This search looked for the biaxial strain in the (0001) plane that brought the mean nearest-neighbour distance of GaInN2 (P3m1) to 1.9657 Å, with a tolerance of 0.0010 Å, using LDA in VASP 6.6.1. Calculations could be carried out only at -1.5, -0.75, 0, +0.75 and +1.5 %.

Starting at +0.75 %, the calculated value was 1.9820 Å.

The current value was too high, and stretching a crystal usually moves its atoms apart. Accordingly, 0 % was chosen as the next setting. Its run gave 1.9767 Å.

A linear estimate from the last two runs put the target at about −1.56 %, so the next run was made at the nearest available setting, −1.5 %. It gave 1.9659 Å.

This was within the tolerance of the target, and the search ended after three runs.